## Finding the biaxial strain in the (0001) plane that gives TaW2N3 (P-6m2) a chosen strain normal to the plane

For TaW2N3 (P-6m2) we are looking for the biaxial strain in the (0001) plane that gives a strain normal to the plane of −0.944 %, with a tolerance of 0.100 %. The calculations use PBE in ABINIT 10.8.3. The settings we can run are -2, -1, +1 and +2 %, and those are the only ones available to us.

Starting at +1 %, we get −0.667 %.

Here the physics tells us where to go: a crystal that is stretched in a plane usually gets thinner across it. Our value is too high, so we step to +2 % and get −1.330 %.

The target lies between the results for +1 % and +2 %, which are neighbouring settings, but neither result is within the tolerance. The closest is +1 %, with −0.667 %. A straight line between the two results reaches −0.944 % at about +1.4 %.